Using PBE in GPAW, we calculate the density of states near the Fermi level of ZrPtSi2 (Pmn2_1) at several settings of the biaxial strain in the (010) plane, looking for the one that gives 0.250 states/eV per atom within 0.004 states/eV per atom. Runs are available at -2.4, -1.2, 0, +1.2 and +2.4 % and at no other settings.

A first calculation at 0 % yields 0.278 states/eV per atom. We are above the target, so we need a second point to see the trend. At -2.4 % we get 0.249 states/eV per atom. That result is close enough to 0.250 states/eV per atom, and we can stop.